Which of 11 films with (001) faces has a surface energy of 2.24 J/m², within 0.10 J/m²? We calculated the surface energy with PBE in GPAW, one candidate at a time.

The candidates and their mean nearest-neighbour distance, taken from earlier calculations, are given below.

| candidate | crystal structure | film | mean nearest-neighbour distance (Å) |
|---|---|---|---|
| CuAuSn2(001) | Pnnm | 8.8 Å | 2.71 |
| Nb4N5(001) | I4/m | 8.6 Å | 2.06 |
| CsAlBr4(001) | Pnma | 15.4 Å | 2.58 |
| MnB(001) | Pnma | 6.2 Å | 1.93 |
| CoWP(001) | Pnma | 13.5 Å | 2.26 |
| WMo(001) | P2_1/m | 5.2 Å | 2.53 |
| HfPdSi(001) | Pnma | 7.6 Å | 2.58 |
| NbV2Si6(001) | C222 | 12.9 Å | 2.50 |
| ZrTa2C3(001) | Immm | 14.5 Å | 2.23 |
| MnGaGe(001) | P4/nmm | 5.9 Å | 2.64 |
| GeO2(001) | P4_32_12 | 9.1 Å | 1.75 |

Among films with (001) faces, a larger mean nearest-neighbour distance mostly goes with a lower surface energy, according to earlier results. This trend guided the search.

The first calculation, for MnB(001), gives 3.25 J/m².

To lower the result, we chose ZrTa2C3(001), whose mean nearest-neighbour distance is larger (2.23 Å). This gives 3.65 J/m².

The result for ZrTa2C3(001) moved away from the target, against the rule of thumb. The mean nearest-neighbour distance is not all that counts. To lower the result, we chose MnGaGe(001), whose mean nearest-neighbour distance is larger (2.64 Å). This gives 1.04 J/m².

The linear estimate for the mean nearest-neighbour distance is 2.45 Å. Among those left, NbV2Si6(001) is closest, at 2.50 Å. Its value is 2.18 J/m².

Its value matches 2.24 J/m² within the tolerance, so this crystal is the one we looked for.